# Matching a required lattice parameter a among crystals of space group R-3

Which of 9 crystals of space group R-3 has a lattice parameter a of 7.113 Å, within 0.080 Å? The lattice parameter a is calculated with CHGNet 0.3.0+D3(BJ) in the chgnet package for one candidate at a time.

For all candidates, the mean atomic mass is known beforehand. It is listed below.

| candidate | mean atomic mass (u) |
|---|---|
| In2O3 | 55.5 |
| La4Ti3O12 | 46.9 |
| PI3 | 102.9 |
| AsI3 | 113.9 |
| Ga2O3 | 37.5 |
| ZrHf2S6 | 71.2 |
| Al2O3 | 20.4 |
| LiNbO3 | 29.6 |
| Ba2LaRuO6 | 61.1 |

Since earlier results for crystals of space group R-3 mostly pair a higher mean atomic mass with a larger lattice parameter a, the candidates are chosen accordingly.

The first candidate is In2O3, whose lattice parameter a comes out as 5.588 Å. The result is too low. The next candidate therefore has a higher mean atomic mass: AsI3, at 113.9 u, which gives 7.071 Å. This crystal is therefore the one sought, and the search ends.